The question was at which pressure the Drude plasma energy of MoP (WC type) comes to 5.924 eV, within 0.020 eV. We answered it with PBEsol calculations in VASP. The accessible settings are restricted to 0, 4, 8 and 16 GPa.

The initial run at 0 GPa resulted in 5.544 eV. The search began at an extreme setting. That run gave a value below the target. All remaining candidates therefore lie on one side. The next run, at 4 GPa, gives 5.648 eV. Drawing a straight line through the last two results gives about 14.6 GPa for the target. The closest setting available, 16 GPa, gave 5.913 eV. This lies within the tolerance of the target value. No further runs are needed.